**Locating a chosen electron affinity among films with (110) faces that contain iodine**

This search looks for an electron affinity of 1.4 eV, within 0.1 eV, among 9 films with (110) faces that contain iodine. Each candidate is calculated in turn with PBE in GPAW 26.7.0.

Previous calculations provide the band gap for all candidates. The table below collects them.

```json
[
  {"candidate": "KI(110)", "crystal structure": "CsCl type", "film": "12.3 Å", "band gap (eV)": 3.1},
  {"candidate": "CsTlICl(110)", "crystal structure": "P4mm", "film": "10.6 Å", "band gap (eV)": 2.9},
  {"candidate": "MgHf2IN3(110)", "crystal structure": "P4/mmm", "film": "6.7 Å", "band gap (eV)": 0.5},
  {"candidate": "Cs2SnI4Br2(110)", "crystal structure": "Imm2", "film": "13.7 Å", "band gap (eV)": 0.7},
  {"candidate": "NaAlAsI(110)", "crystal structure": "Fmmm", "film": "11.7 Å", "band gap (eV)": 0.6},
  {"candidate": "Li5H2I3(110)", "crystal structure": "–", "film": "11 Å, H at the surface", "band gap (eV)": 2.7},
  {"candidate": "CsTl2I3(110)", "crystal structure": "–", "film": "10 Å, Tl at the surface", "band gap (eV)": 1.8},
  {"candidate": "CsI(110)", "crystal structure": "CsCl type", "film": "13.2 Å", "band gap (eV)": 3.4},
  {"candidate": "NaI(110)", "crystal structure": "rock salt", "film": "11.3 Å", "band gap (eV)": 3.1}
]
```

Previous results on films with (110) faces that contain iodine indicate that the electron affinity is mostly smaller where the band gap is larger. The search relies on this trend.

Our first candidate, NaAlAsI(110), yields 3.6 eV.

The result is too high. We therefore pick a crystal with a larger band gap: Li5H2I3(110), at 2.7 eV. It gives 1.4 eV.

With this result inside the tolerance, the search identifies this crystal and stops.